The question here is at which share of Al replaced by In the longitudinal speed of sound of AlN (zinc blende) reaches 6.047 km/s, within 0.300 km/s. We answer it with PET-OMat-S+D3(BJ) calculations in UPET. Keep in mind that calculations can be run only at 0, 25, 50, 75 and 100 %, so the answer has to be one of these settings.

At 50 %, the first calculation gives 6.963 km/s. The result lies above the target, but a single run says nothing about the direction. A second run at 75 % gives 6.129 km/s. This meets the target of 6.047 km/s within the tolerance, so no further runs are needed.